**Films with (010) faces screened for a target ionisation energy**

This entry records the search for a crystal, among 13 films with (010) faces, with an ionisation energy of 5.109 eV, within 0.100 eV. The ionisation energy is calculated with PBE in GPAW 26.7.0, one candidate at a time.

The table below shows the band gap of each candidate, as obtained in earlier calculations.

```
candidate         crystal structure    film  band gap (eV)
Zn2CdSe2S(010)                   Cm   4.1 Å           2.28
YScInN3(010)                   Imm2   9.5 Å           1.29
ZrTiO4(010)                P2_12_12   7.7 Å           2.62
Mg2Cd3Te4Se(010)                 Cm   4.6 Å           2.27
Cd2SnO4(010)                   Pbam  15.2 Å           0.50
ZnAs(010)                      Pbca   3.7 Å           1.14
TlAgSe(010)                    Pnma   4.7 Å           0.95
BiSI(010)                      Pnma   4.2 Å           1.90
ZnCdHgTe3(010)                   Cm   6.9 Å           1.29
Cs2BrCl(010)                   C2/m   5.1 Å           4.09
Mg2CdHgTe4(010)                  Cm   4.7 Å           2.22
Ge3TeSeS(010)                    Cm  10.0 Å           0.73
LiInSe2(010)                 Pna2_1   8.6 Å           1.84
```

Previous results for films with (010) faces suggest that the ionisation energy is mostly higher when the band gap is larger, and the candidates are chosen accordingly.

Zn2CdSe2S(010) is taken as the starting candidate, and its ionisation energy is found to be 5.891 eV.

With the value too high, ZnCdHgTe3(010) is chosen next for its smaller band gap of 1.29 eV. The calculation returns 5.123 eV.

The result is within the tolerance, and the search ends with this crystal.